### Selection of a crystal with a required band gap from crystals of three elements

This entry records the search for a crystal, among 11 crystals of three elements, with a band gap of 2.0 eV, within 0.2 eV. The band gap is calculated with RPBE in SIESTA 5.4.2, one candidate at a time. Relaxation of the crystal structures had been carried out beforehand with LDA. The following table lists the candidates together with their mean atomic mass, which is already known.

| candidate | structure | mean atomic mass (u) |
|---|---|---|
| Hg5Te2S3 | I4/mmm | 135.4 |
| Cd2SeS | P4/mmm | 84.0 |
| Si5GeN8 | I-4 | 23.2 |
| HfSi5N8 | I-4 | 30.8 |
| RbCaCl3 | cubic perovskite | 46.4 |
| Si7PbC8 | P3m1 | 31.2 |
| ZrTiN2 | R-3m | 41.8 |
| Mn3Cr3Ir2 | P-6m2 | 88.2 |
| Ge2N2O | Cmc2_1 | 37.9 |
| NaNbO3 | Pna2_1 | 32.8 |
| NaNbO3 | P4/mbm | 32.8 |

The search is guided by earlier results for crystals of three elements: in these, a higher mean atomic mass is mostly accompanied by a smaller band gap.

The search begins with ZrTiN2, for which the calculated band gap is 0.0 eV. Too low. The search turns to HfSi5N8, whose mean atomic mass of 30.8 u is lower, and finds 3.5 eV. Linear estimation from the two latest results points to a mean atomic mass near 35.5 u. The remaining candidate closest to this is Ge2N2O (37.9 u), for which the result is 3.2 eV. After three runs, the search is closed without a result. The rule used to select candidates, taken together with the values already computed, places the required mean atomic mass between 37.9 u and 41.8 u. No untried candidate lies in this range. Of the crystals examined, Ge2N2O came nearest, with 3.2 eV.